# A target volume per atom among crystals of space group P-43m

The search covers 14 crystals of space group P-43m. For each candidate, VASP calculates the volume per atom with r2SCAN. The target is 27.98 Å³, with a tolerance of 0.70 Å³.

The mean atomic mass of every candidate is already known and is listed below.

```
candidate    mean atomic mass (u)
In4AsN3                     72.03
VCu3S4                      46.23
Si4Ge3C                     42.78
Ga4As3P                     66.83
Ga4SbP3                     61.70
Mn8Co4SiGe3                 57.58
Zn4Te3Se                    90.41
SiGe3C4                     36.75
GaIn3N4                     58.78
MgMn3Te4                    87.44
Mg4Cl5F3                    27.62
Nb2Cd3Bi4                  151.00
Ga3InSb4                   101.38
Si3Sb4                      81.61
```

In earlier results for crystals of space group P-43m, the mean atomic mass and the volume per atom mostly rise together. Candidates with a higher mean atomic mass are therefore expected to have a larger volume per atom. This guides the choice.

Nb2Cd3Bi4 is calculated first. It gives 31.44 Å³. The value exceeds the target. A crystal with a lower mean atomic mass is chosen next: Ga3InSb4, at 101.38 u. It gives 30.40 Å³. Since the value is too high, the next crystal needs a lower mean atomic mass. MgMn3Te4 has a mean atomic mass of 87.44 u. Its calculated value is 32.77 Å³. The result for MgMn3Te4 does not follow the rule of thumb. It lies further from the target. Other factors besides the mean atomic mass matter. Since the value is too high, the next crystal needs a lower mean atomic mass. Ga4As3P has a mean atomic mass of 66.83 u. Its calculated value is 22.10 Å³. The last two results define a straight line in mean atomic mass. This line meets the target near 78.19 u. Si3Sb4 is nearest to that, at 81.61 u, and gives 28.13 Å³. This is the crystal the search was looking for. It was found after five runs.